The transverse strain of BaTiO3 (P4mm) depends on the strain along [100] under uniaxial stress. We seek the setting that gives 0.36 %, within 0.08 %, using calculations with r2SCAN in VASP 6.6.1. The admissible settings for a run are -2, -1, +1 and +2 %. No other values can be treated.

We begin at -2 %, which yields 0.84 %. Because a crystal that is stretched in one direction usually shrinks across it, a result that is too high tells us on which side of the current setting to look. The next run uses +1 % and yields -0.36 %. A linear estimate from the last two results places the target near -0.8 %. We therefore run at -1 %, the nearest setting available, and obtain 0.39 %. The result therefore meets the target within the tolerance. In total, three runs were needed.

The following table gathers the runs just described, arranged in the order in which they were performed.

```
strain (%)  transverse strain (%)
-2                           0.84
1                           -0.36
-1                           0.39
```